The aim here is to find the strain along a shortest lattice vector under uniaxial stress at which As4Se3S3 (single layer) attains an effective hole mass of 0.554 mₑ, to within 0.008 mₑ. The answer comes from calculations with PBE, run in GPAW 26.7.0. The geometries were not optimised in these calculations but taken from an earlier relaxation with PBEsol. Calculations are available only at the following settings: 0, +1, +2 and +4 %.

A first calculation at 0 % yields 0.521 mₑ. Since the first run already used an extreme setting and its result came out too low, there was no choice about the direction of the next step. That step was +2 %, with a result of 0.589 mₑ.

The two latest results, joined by a straight line, suggest about +1.0 %. At +1 %, the closest available value, the calculation gives 0.552 mₑ. That is close enough to the target of 0.554 mₑ, so the search stops after three runs.